We want to find the biaxial strain in its plane at which VSbC2 (single layer) has a film height of 3.312 Å, allowing 0.007 Å either way. Each run is a calculation with PET-MAD-S 1.6 in UPET. Runs are available at -1.2, 0, +1.2 and +2.4 % and at no other settings.

Our starting point is -1.2 %, which gives 3.413 Å.
The value from the first run, made at the end of the range, is too high. The remaining settings all lie on one side, so 0 % comes next. It yields 3.357 Å.
From a linear estimate through the last two runs we get about +1.0 %, so we run at the nearest available setting, +1.2 %. It gives 3.312 Å.
That result is close enough to 3.312 Å, and we can stop.